We look among 13 crystals of space group Cmcm that contain oxygen for one with a mean nearest-neighbour distance of 1.91 Å, within 0.02 Å. The mean nearest-neighbour distance is calculated with r2SCAN+rVV10 in the unnamed plane-wave code, one candidate after another.

For every candidate we already know the mean atomic mass, as given in the following table.

```
candidate,mean atomic mass (u)
CdBiClO2,78
TaAgO3,67
Pb3TeO6,85
SrBiClO2,73
SrCuSeO,62
MgCo2O4,29
Hf3N2O3,76
KTaO3,54
CaCo2O4,32
PbGeO3,66
PbBiClO2,97
Pb3SO6,75
SrPtS2O,73
```

Earlier results for crystals of space group Cmcm that contain oxygen show that those with a higher mean atomic mass mostly have a larger mean nearest-neighbour distance. We use this to guide the choice among the candidates.

For CdBiClO2, the first candidate, the calculation yields 2.43 Å. The result lies above the target, and we therefore turn to a crystal with a lower mean atomic mass: CaCo2O4, whose mean atomic mass is 32 u. It gives 1.95 Å. This is too high, so the next candidate should have a lower mean atomic mass. We take MgCo2O4, with a mean atomic mass of 29 u, and obtain 1.91 Å. This value lies within the tolerance of the target, so this crystal is the one we were looking for.